The volume per atom of NiPdGe2 (Pmn2_1) is to reach 13.965 Å³ within 0.020 Å³. The biaxial strain in the (001) plane needed is found by calculations with LDA in SIESTA. The available settings are limited to -4.5, -3, -1.5 and 0 %.

Run 1 at 0 %: 14.260 Å³. The value so far is too high. Since stretching a crystal usually gives it more volume, the next setting is -1.5 %, which gives 14.098 Å³. A straight line through the last two results points to about -2.7 %. The nearest setting, -3 %, gives 13.953 Å³. The search is complete after three runs, as this result lies within tolerance.